Calculations with PBEsol in VASP locate the biaxial strain in the (001) plane at which the mean nearest-neighbour distance of ZnO (zinc blende) comes to 1.968 Å, accepting a deviation of 0.001 Å. We compute this quantity only at -2, -1, 0, +1 and +2 %.

The search begins at 0 %, which yields 1.974 Å. So far the value is too high. The known trend that stretching a crystal usually moves its atoms apart points toward −1 %, and the run there produces 1.971 Å. The straight line through the two most recent points crosses the target at roughly −2.0 %. Running at −2 %, as close as the settings allow, gives 1.968 Å. With this value inside the tolerance around the target of 1.968 Å, the search concludes.